The task was to find which of 10 crystals that contain carbon had a Young's modulus of 256 GPa, within 10 GPa. The Young's modulus was calculated with PET-OMat-S in UPET for one candidate at a time.

The following table gives the formation energy of the candidates, which had been calculated earlier.

| candidate | formation energy (eV/atom) |
|---|---|
| Ti2AlMoC2 (P6_3mc) | −0.67 |
| MoGeSnC (Pmm2) | 0.64 |
| WMoC (P2_12_12) | −0.12 |
| Hf2SiC3 (Cm) | 0.21 |
| VSi5SnC5 (Cm) | 0.20 |
| Si2C (Fd-3m) | 0.68 |
| Nb2PbC (P6_3/mmc) | −0.31 |
| MgTl2C2 (P-3m1) | 1.25 |
| Hf3NbC4 (Pm-3m) | −0.90 |
| TaNbC (P3m1) | −0.57 |

For crystals that contain carbon, earlier results had shown that a higher formation energy mostly went with a lower Young's modulus. The next candidate was chosen with this in mind.

I started with Ti2AlMoC2, which gave 307 GPa. Because the result was too high, the search turned to a higher formation energy. Nb2PbC, with a formation energy of −0.31 eV/atom, gave 181 GPa. A linear estimate based on the last two results gave a formation energy of about −0.52 eV/atom. The closest remaining candidate, TaNbC at −0.57 eV/atom, gave 262 GPa. This was the crystal that was being looked for, so the search ended.